At which biaxial strain in the (10-10) plane does the volume per atom of Ge (P6_3/mmc) reach 22.1 Å³, within 0.1 Å³? Tersoff calculations in LAMMPS 22 Jul 2025 answer this. Calculations are available only at -3, -1.5, 0, +1.5 and +3 %.

Starting at 0 %, the run gives 22.6 Å³. The current result is too high, and stretching a crystal usually gives it more volume. The search therefore moves to −1.5 %. This gives 22.1 Å³. This is within the tolerance of the target, and the search ends after two runs.